### Finding the biaxial strain in the (10-10) plane at which CoNiSi4 (R-3m) reaches a given strain normal to the plane

Consider CoNiSi4 (R-3m). Calculations with PBEsol in VASP are used to find the biaxial strain in the (10-10) plane at which its strain normal to the plane equals -0.4 %, to within 0.1 %. We are restricted to the settings -1, -0.5, +0.5 and +1 %, and no other runs can be performed.

We begin at +1 % and obtain -0.8 %.

At this stage the value is too low. It is known that a crystal that is stretched in a plane usually gets thinner across it, and so the setting -0.5 % should bring the value closer to the target. The run gives 0.4 %.

From a linear estimate through the last two runs, the target should lie near +0.50 %. The closest setting on offer is +0.5 %, which gives -0.4 %.

That is close enough to -0.4 % to meet the tolerance, and the search is therefore finished.